Picking one of the crystals that contain vanadium by its formation energy

In this exercise we look among 11 crystals that contain vanadium for one with a formation energy of -1.1669 eV/atom, within 0.0300 eV/atom. The formation energy is calculated for one candidate at a time with revTPSS in VASP.

The following table shows the volume per atom for each candidate, as obtained in earlier calculations.

```
candidate	structure	volume per atom (Å³)
Ti2VSi4Ge2	C222	13.711
Ti2VMoSi4	Pmmm	13.787
TiVCN	R3m	9.255
TaVN2	P-6m2	9.750
TiV4Si3	I4/mcm	13.059
VMoN2	P-3m1	9.318
Ti2TaVSi4	Pmmm	14.107
V2AlC	P6_3/mmc	11.760
Nb2VC3	P-3m1	10.544
Li2TaVO6	R-3	10.009
Ta2VC3	P-3m1	10.373
```

For crystals that contain vanadium, earlier results suggest that a larger volume per atom mostly goes with a higher formation energy. This trend helps us decide which candidate to try next. As a first candidate we take VMoN2, which gives -0.8028 eV/atom. Because the value is above the target, we look for a smaller volume per atom and take TiVCN (9.255 Å³). Its result is -1.1378 eV/atom. This is the crystal we wanted, found after two runs.